We want the strain along [010] under uniaxial stress at which CoNiRu (C2/m) has a volume per atom of 12.159 Å³, to within 0.009 Å³, and we find it with MACE-MPA-0 calculations in MACE 0.3.16. The choice is limited to the settings that can actually be calculated, namely -1.5, 0, +1.5 and +3 %.

The search opens at 0 %, with a result of 12.048 Å³. With the current value too low, we can use a simple physical fact. Stretching a crystal usually gives it more volume. Following this, the search moves to +1.5 % and obtains 12.105 Å³.

A linear estimate from the last two runs points to about +2.9 %. The nearest setting we can use is +3 %, and it gives 12.156 Å³. This meets the target of 12.159 Å³ within the tolerance, so no further runs are needed. In all, the search took three runs.